Finding the biaxial strain in the (100) plane that gives MgPb2SeS2 (Imm2) a chosen density

The task here is to find the biaxial strain in the (100) plane that brings the density of MgPb2SeS2 (Imm2) to 6.21 g/cm³, with a tolerance of 0.01 g/cm³. The answer comes from calculations with PBE using CP2K. Calculations are available only at the following settings: 0, +0.5, +1 and +1.5 %.

The first run, at 0 %, gives 6.26 g/cm³. The value so far is too high. Since stretching a crystal usually lowers its density, the next setting should lie on the side this indicates, so we try +0.5 %. It gives 6.22 g/cm³. The search therefore ends after two runs, since the result is within the tolerance.